Computational search for a given minimum direct gap in crystals that contain gallium

From a set of 15 crystals that contain gallium, a crystal with a minimum direct gap of 1.0 eV, within 0.2 eV, is to be found by successive mBJ calculations with VASP. The crystal structures had been relaxed beforehand with PBE. The mean atomic mass of each candidate, known beforehand, is listed below.

\begin{tabular}{lr}
\hline
candidate & mean atomic mass (u) \\
\hline
GaAlSb2 (P-4m2) & 85.1 \\
AlGaIn2N4 (I-42m) & 47.8 \\
Sc2AlGaN4 (R3m) & 30.3 \\
Ga4SbAs3 (Amm2) & 78.2 \\
LaGa2BiO6 (P4/mmm) & 58.3 \\
Cs2KGaF6 (Fm-3m) & 48.9 \\
GaInAs2 (P3m1) & 83.6 \\
AlGaInAs3 (Cm) & 72.7 \\
AlGaO3 (R-3) & 28.9 \\
GaAlN2 (Pmn2\_1) & 31.2 \\
LuScAlGaO6 (Cm) & 41.3 \\
AlGa2InSb4 (Pm) & 96.0 \\
GaInO3 (I4/mcm) & 46.5 \\
Ga2O3 (R-3c) & 37.5 \\
Ga4As3P (I-42m) & 66.8 \\
\hline
\end{tabular}

Candidates are selected on the basis that, for crystals that contain gallium, earlier results mostly link a higher mean atomic mass with a smaller minimum direct gap. The search begins with Cs2KGaF6, for which a minimum direct gap of 9.0 eV is calculated. The value exceeds the target, so a candidate with a higher mean atomic mass is chosen. For GaAlSb2 (85.1 u), 1.0 eV is obtained. This crystal is therefore the one sought, and the search was ended after two runs.